### Picking one of the crystals of two elements by its density

The question was which of 12 crystals of two elements had a density of 16.0 g/cm³, within 0.6 g/cm³. We calculated the density one candidate at a time, with r2SCAN in the unnamed code.

Each candidate came with a known mean atomic mass, shown below.

```
candidate           mean atomic mass (u)
NiI (rock salt)                       93
CdTe (zinc blende)                   120
RuS2 (Pnnm)                           55
Ge3C (C2/m)                           57
IrAs3 (Im-3)                         104
TaPt3 (Cu3Au type)                   192
InPt7 (Fm-3m)                        185
CrN (I4/mmm)                          33
Cu2Ag (P4/nmm)                        78
VCu3 (Pmmn)                           60
TaMo2 (Fmmm)                         124
Pd4W (I4/m)                          122
```

We relied on a trend seen in crystals of two elements. Where the mean atomic mass was higher, the density was mostly higher too. The next candidate was picked on that basis.

First came Ge3C. Its density was 5.7 g/cm³. That was too low. So a crystal with a higher mean atomic mass came next: InPt7, with 185 u. It gave 19.6 g/cm³. That was too high. So a crystal with a lower mean atomic mass came next: TaMo2, with 124 u. It gave 12.6 g/cm³. The target window for mean atomic mass was set at 124 u to 185 u. It followed from the earlier results and the rule that guided the search. No candidate left untried had a mean atomic mass inside it. The nearest value was TaMo2's, 12.6 g/cm³. The search ended there.